At what biaxial strain in the (001) plane does the density of CsCdF3 (cubic perovskite) equal 5.723 g/cm³ to within 0.010 g/cm³? This is determined by rSCAN calculations in GPAW. The set of permitted settings is restricted to -1, 0, +1 and +2 %.

The search begins at +1 %, where the value obtained is 5.573 g/cm³. The current result is too low, and stretching a crystal usually lowers its density. The search therefore moves to 0 %. Result: 5.648 g/cm³. A straight line through the two most recent runs puts the target at roughly -1.0 %. The next run uses -1 %, the closest possible setting, and yields 5.721 g/cm³. With this result the target of 5.723 g/cm³ is reached within the tolerance, and the search stops.

Every run from the preceding description appears in the table below, in sequence.

| strain (%) | density (g/cm³) |
|---|---|
| 1 | 5.573 |
| 0 | 5.648 |
| -1 | 5.721 |